## Finding a crystal of chosen density among crystals that contain oxygen

Calculations with SevenNet-l3i5 in SevenNet are run on one candidate at a time to find which of 8 crystals that contain oxygen has a density of 5.69 g/cm³, within 0.08 g/cm³.

The candidates are listed below with their mean atomic mass, which is already known.

| candidate | structure | mean atomic mass (u) |
|---|---|---|
| Ba2CaZrHf2O9 | Amm2 | 60 |
| Ba2Sr2CaO5 | Cm | 57 |
| Sr2PrSbO6 | Fm-3m | 53 |
| Sr2ZrRuO6 | Pmna | 46 |
| SiGeSn2O8 | Pmmm | 39 |
| V2ZnP4O14 | P-1 | 25 |
| SrCaTi2O6 | Cmmm | 32 |
| La2TiNiO6 | Fm-3m | 48 |

For crystals that contain oxygen, earlier data link a higher mean atomic mass to a higher density in most cases, and this steers the selection. First comes Ba2CaZrHf2O9. Its density is 6.81 g/cm³. Too high, so the search moves to a lower mean atomic mass and takes Sr2ZrRuO6, with 46 u. The result is 5.70 g/cm³. That matches the target of 5.69 g/cm³ within the tolerance, so this is the crystal looked for, found after two runs.